The question addressed here was at which strain along a shortest lattice vector under uniaxial stress the density of states near the Fermi level of WS2 (single layer) would equal 0.300 states/eV per atom to within 0.005 states/eV per atom. It was answered with PBE calculations in Quantum ESPRESSO 7.5. The grid of settings comprised 0, +1.5, +3 and +6 % only.

The first run, at 0 %, gave 0.268 states/eV per atom. A value that was too low came from the first run, which used an extreme setting. The remaining settings all lay on one side, so +1.5 % was taken next, with a result of 0.299 states/eV per atom. With this result inside the tolerance, the search ended.